### Target volume per atom of ZnCdSeS (P3m1): scan over biaxial strain in the (0001) plane

This search looked for the biaxial strain in the (0001) plane at which ZnCdSeS (P3m1) had a volume per atom of 23.398 Å³, within 0.070 Å³. All runs used PBE+D3(BJ) in GPAW 26.7.0. Only the settings -2.4, -1.2, 0, +1.2 and +2.4 % were accessible to the calculations.

The first run, at 0 %, gave 23.765 Å³. The result was too high, and it is known that stretching a crystal usually gives it more volume. The search therefore moved to -2.4 %, which gave 23.049 Å³. The last two runs, joined by a straight line, pointed to about -1.2 %. The next run was therefore made at -1.2 %, the nearest available setting, and gave 23.408 Å³. This was within the tolerance, and the search ended there.